Which of 12 crystals of three elements comes to a density of 3.516 g/cm³, within 0.200 g/cm³? Calculations with LDA in SIESTA, made one candidate at a time, answer this.

Below, each candidate is listed with its mean atomic mass, which is already known.

| candidate | structure | mean atomic mass (u) |
|---|---|---|
| TaW2Mo | P4/mmm | 161.1 |
| TiNbRu2 | P4/mmm | 85.7 |
| CdPbTe2 | R-3m | 143.7 |
| IrRuO4 | P-42_1m | 59.5 |
| GaB2P3 | P3m1 | 30.7 |
| Zr3Si3N8 | R-3m | 33.6 |
| KYS2 | R-3m | 48.0 |
| TiMoN | P3m1 | 52.6 |
| In2SeS | C2/m | 85.2 |
| ReW3O12 | I4mm | 58.1 |
| GaBAs2 | R3m | 57.6 |
| Al3In2As5 | C2 | 68.5 |

Earlier results for crystals of three elements show that those with a higher mean atomic mass mostly have a higher density, and I used this to guide the choice. I began with Al3In2As5, which gave 4.646 g/cm³. With the result too high, a lower mean atomic mass was called for, and GaBAs2 (57.6 u) came next, giving 5.348 g/cm³. GaBAs2 did not follow the expected trend, and its result lies further from the target. Factors other than the mean atomic mass evidently play a part. To bring the value down, I chose Zr3Si3N8, whose mean atomic mass is lower at 33.6 u. Its result was 5.161 g/cm³. The value was too high. GaB2P3 has a lower mean atomic mass (30.7 u) and gave 3.640 g/cm³. The calculation for GaB2P3 gave 3.640 g/cm³, which meets the target of 3.516 g/cm³.